# Target static permittivity for SrSiO3 (cubic perovskite): a search over pressure

I search for the pressure that brings the static permittivity of SrSiO3 (cubic perovskite) to 15.4 ± 0.3, calculating with r2SCAN+D4 in the unnamed code. I can run calculations only at the following settings: 0, 5, 10 and 15 GPa.

At 15 GPa, the result is 14.4. My first run used the setting at one end of the range, and its result came out too low. That leaves only settings on one side, so I ran 5 GPa next, which gives 17.2. A straight line through the last two runs reaches the target at about 11.4 GPa. The nearest available setting is 10 GPa, which gives 15.5. It matches the target of 15.4 within the tolerance. Search complete.